## Search among crystals that contain bromine for a specified maximum zone-centre phonon frequency without LO shift

The aim of this search is to identify, among 10 crystals that contain bromine, one whose maximum zone-centre phonon frequency without LO shift equals 313.5 cm⁻¹ to within 10.0 cm⁻¹. Each candidate was calculated individually with SIESTA 5.4.2 at the vdW-DF-cx level.

The table below gives the volume per atom of each candidate, taken from earlier calculations.

```
candidate         volume per atom (Å³)
Cs5Br2Cl3 (Cmmm)                 35.49
Mg2AsBr (R3m)                    29.38
LiAsBr4 (C2/m)                   26.72
Sc2Br3F3 (R3)                    22.13
VInP2Br2 (P-6m2)                 23.08
Mg2PBr (R3m)                     27.92
CrSBr (Pmmn)                     21.45
CuAuIBr (Pmm2)                   28.71
Sc2H3Br3 (R32)                   15.96
AuBr (P4_2/ncm)                  27.54
```

Previous results for crystals that contain bromine show a general tendency for the maximum zone-centre phonon frequency without LO shift to be lower when the volume per atom is larger, and candidates were chosen with this in mind. The calculation for AuBr, the first candidate, gives 240.6 cm⁻¹. Since the result is too low, a candidate with a smaller volume per atom was selected, namely VInP2Br2 (23.08 Å³), which gives 432.9 cm⁻¹. From the last two results, a linear estimate gives a volume per atom of approximately 25.85 Å³. Among the candidates not yet calculated, LiAsBr4 (26.72 Å³) is nearest, and its value is 313.2 cm⁻¹. This crystal meets the requirement, and no further candidates were examined.